Finding the biaxial strain in the (001) plane at which the strain normal to the plane of CoNi2Ge6 (I4/mmm) is −0.9 %, within 0.1 %, took several MACE-MPA-0 calculations in MACE, which I describe below. Bear in mind that the calculations can be set up at -1, -0.5, +0.5 and +1 % and at no other settings.

My starting point was −0.5 %, and the result there was 0.5 %. Since the value was too high and a crystal that is stretched in a plane usually gets thinner across it, the sensible next step was +1 %. It gave −0.9 %. Since this lies within the tolerance, the search was complete after two runs.